### Finding the biaxial strain in its plane that gives GaTe (single layer) a wanted electron affinity

At which biaxial strain in its plane does the electron affinity of GaTe (single layer) reach 3.805 eV, within 0.007 eV? This is answered with PBEsol calculations in GPAW. The available settings are -1, 0, +1 and +2 %. Runs at other values are not possible.

Starting at +1 %, the value comes out as 3.857 eV. The value is above the target. With a single point the direction is not yet known, so we try 0 % next and get 3.820 eV.

That moved toward the target without reaching it. Going further, to -1 %, gives 3.786 eV. Since -1 % and 0 % are adjacent settings and the target 3.805 eV lies between their results, the search cannot go further. Neither result is within the tolerance. The closer is 0 %, giving 3.820 eV. A linear estimate between the two places the target at roughly -0.4 %.